Calculations with PBEsol in the unnamed code tell us at which pressure the lattice parameter a of Zr2Ni (I4/mcm) equals 6.344 Å within 0.004 Å. The available runs use 0, 1.5, 3 and 6 GPa, and nothing lies in between.

At 0 GPa, the first calculation yields 6.423 Å. So far the value is too high. We know that pressure usually shortens the lattice parameters. This points to 1.5 GPa as the next setting, and it yields 6.402 Å. A linear estimate gives about 5.6 GPa. Since 6 GPa is the nearest available setting, we run it and get 6.343 Å. With this value inside the tolerance, no further run is needed.